### Which of the crystals of space group Pmc2_1 has the wanted formation energy?

In this exercise, the formation energy of 9 crystals of space group Pmc2_1 is calculated one at a time with PBE in VASP until one comes within 0.07 eV/atom of -0.67 eV/atom.

From earlier calculations, the mean nearest-neighbour distance is already known for each candidate:

```
candidate	mean nearest-neighbour distance (Å)
Li2TaNbS6	2.4130
Ru2AsP	2.3255
Cu2IBr	2.5316
LuNbO4	2.0374
PtRuSiGe	2.4454
SrMgC2O6	1.4988
AgBiO2	2.2749
TiVCo2Si2	2.3585
Ni3PdSi4	2.3189
```

The choice is guided by earlier results for crystals of space group Pmc2_1, where a higher formation energy is mostly found together with a larger mean nearest-neighbour distance.

We start with Ni3PdSi4. Its formation energy comes out as -0.49 eV/atom. Too high. A smaller mean nearest-neighbour distance is needed, so AgBiO2 (2.2749 Å) is next, giving -0.69 eV/atom. The search among the candidates therefore ends with this crystal, whose result lies within the tolerance.